Which of the crystals that contain molybdenum has the wanted formation energy?

We looked for a crystal among 9 crystals that contain molybdenum whose formation energy is -0.80 eV/atom, with a tolerance of 0.08 eV/atom. Each candidate was calculated in turn with r2SCAN in VASP 6.6.1.

Earlier calculations give us the mean nearest-neighbour distance of each candidate, listed in the following table.

```
candidate   structure  mean nearest-neighbour distance (Å)
HfNb2MoAs4       Pmm2                                2.615
IrMo            P-3m1                                2.708
TiMoN2           Imm2                                2.153
ZrHfMoN3         P3m1                                2.208
Hf2WMoO10          Pm                                1.881
Ta2WMoP4         Pmm2                                2.478
W2MoC3             Cm                                2.197
Nb2Mo3           C2/m                                2.717
ReWMoO9          P3m1                                1.875
```

Previous results for crystals that contain molybdenum suggest that the mean nearest-neighbour distance and the formation energy tend to rise together: a larger mean nearest-neighbour distance mostly means a higher formation energy. We let this guide our choice.

For Nb2Mo3, our first candidate, we get a formation energy of -0.09 eV/atom.

This is too high, so next we tried a crystal with a smaller mean nearest-neighbour distance: HfNb2MoAs4, whose mean nearest-neighbour distance is 2.615 Å. It gives -0.73 eV/atom.

That is close enough, so this is the one.